### Matching a wanted band gap among crystals that contain bromine

The question is which of 11 crystals that contain bromine has a band gap of 0.92 eV, within 0.10 eV. The band gap is calculated with AM05 in SIESTA 5.4.2, for one candidate at a time. The geometry of each crystal was relaxed beforehand, using PBEsol.

The following table gives the mean atomic mass of every candidate. This property is known in advance.

| candidate | mean atomic mass (u) |
|---|---|
| Ba10P5Br4Cl (R-3m) | 94.2 |
| Cs3BiSbBr9 (P3m1) | 103.5 |
| Na3AgBr4 (Pm-3m) | 62.1 |
| Ba10As5Br4Cl (R-3m) | 105.1 |
| Ba10Br4N5Cl (R-3m) | 89.9 |
| BaAlGaBr2O3 (P-62c) | 55.2 |
| NaAgBr2 (P4/mmm) | 72.7 |
| K3Mo2BrO7 (P6_3/mmc) | 38.5 |
| NaBr (rock salt) | 51.4 |
| K5Br2Cl3 (R-3m) | 46.2 |
| AgBr (rock salt) | 93.9 |

Earlier results for crystals that contain bromine show that those with a higher mean atomic mass mostly have a smaller band gap. This guides the choice.

The first candidate is K3Mo2BrO7. Its band gap comes out as 2.96 eV.

This is too high. So the next candidate should have a higher mean atomic mass. It is NaAgBr2, with a mean atomic mass of 72.7 u. It gives 1.05 eV.

Since this is too high, AgBr is chosen next. Its mean atomic mass, 93.9 u, is higher. It gives 0.88 eV.

So this crystal meets the target of 0.92 eV. The search stops.